We wanted to find the strain along [110] under uniaxial stress at which the density of BaSnO3 (cubic perovskite) came to 7.138 g/cm³, within 0.006 g/cm³, and answered this with rigid-ion Morse calculations in LAMMPS. Only -1.5, -0.75, 0, +0.75 and +1.5 % were open to calculation, so the answer had to be chosen from among these values.

We began at +0.75 % and obtained 7.164 g/cm³.

At this stage the value was too high. It is known that stretching a crystal usually lowers its density. The search therefore continued with +1.5 %, and the result was 7.136 g/cm³.

The result was close enough to 7.138 g/cm³, within the tolerance, and the search stopped here.